## Choosing from crystals that contain oxygen by density

Among 9 crystals that contain oxygen, the aim is one with a density of 5.76 g/cm³, within 0.10 g/cm³. Candidates are calculated one after another with RPBE+D3 in GPAW 26.7.0.

The mean atomic mass of each candidate is already known and is listed below.

| candidate | structure | mean atomic mass (u) |
|---|---|---|
| AlInO3 | R32 | 37.96 |
| GeO2 | rutile | 34.88 |
| Ca2SeO | P4/mmm | 43.78 |
| NaLiCl2O8 | Amm2 | 19.07 |
| NaClO4 | Cmcm | 20.41 |
| KLaSn2O6 | P4/mmm | 51.14 |
| AlGaO3 | R3c | 28.94 |
| ZnO | wurtzite | 40.69 |
| AlGaIn2O6 | R3 | 42.23 |

Earlier results for crystals that contain oxygen point to a rule that holds for most of them: a higher mean atomic mass goes with a higher density. The candidates were picked on that basis.

First candidate: AlGaIn2O6, giving 6.22 g/cm³. That is too high, so the next candidate has a lower mean atomic mass: AlInO3, at 37.96 u. It gives 5.78 g/cm³. So this crystal is the one that was wanted, and no further candidates need to be checked.